Finding a target effective hole mass among crystals of three elements

We search among 16 crystals of three elements for one whose effective hole mass equals 0.285 mₑ to within 0.070 mₑ. Each candidate is calculated in turn, using PBEsol in SIESTA 5.4.2. Before these calculations, the crystal structures had been relaxed with a different method, namely PBE.

The band gap of every candidate is already known from earlier calculations, as the following table shows.

| candidate | band gap (eV) |
|---|---|
| Sc4GaN5 (R-3m) | 0.3 |
| ZnCdTe2 (Pmm2) | 0.8 |
| SiCO4 (C222_1) | 6.4 |
| LuGaO3 (P6_3/mmc) | 2.1 |
| Sc5InN6 (R32) | 1.1 |
| AuBS2 (I-42d) | 1.6 |
| MnCd3S4 (Amm2) | 0.7 |
| Al3GaO6 (Cm) | 3.4 |
| Ga5InN6 (R3) | 1.2 |
| AlGa5P6 (P3m1) | 1.3 |
| ScTaO4 (P2_1/c) | 3.6 |
| Ga3InP4 (Cm) | 0.9 |
| Ge4Se5S3 (C2) | 1.8 |
| SiGeC14 (Imm2) | 1.5 |
| HfPb4O6 (R-3c) | 1.5 |
| Hf3TiO8 (I-42m) | 3.3 |

Since earlier results for crystals of three elements show that a larger band gap mostly goes with a larger effective hole mass, the band gap of each candidate serves as a guide in choosing which one to try.

For the first candidate, SiGeC14, the effective hole mass is found to be 0.536 mₑ. Because the last value is too high, the next candidate should have a smaller band gap. Sc5InN6, at 1.1 eV, is chosen and yields 0.540 mₑ. Contrary to the rule of thumb, Sc5InN6 takes us further from the target. The band gap evidently does not decide everything, and we carry on. Being above the target, the result points toward a smaller band gap, so we calculate MnCd3S4 (0.7 eV) and find 0.315 mₑ. This crystal is therefore the one the search was looking for.